For Al3Sb2As (Cmcm), the strain along [001] under uniaxial stress is varied until the density is 5.135 g/cm³ within 0.004 g/cm³. Each run is a PBEsol calculation in VASP. The settings open to us are limited to -2.4, -1.2, 0, +1.2 and +2.4 %.

Run one is at 0 % and gives 5.158 g/cm³.

Stretching a crystal usually lowers its density. With the current value too high, that points to +1.2 %, which gives 5.135 g/cm³. Target reached within the tolerance after two runs, so no further runs are needed.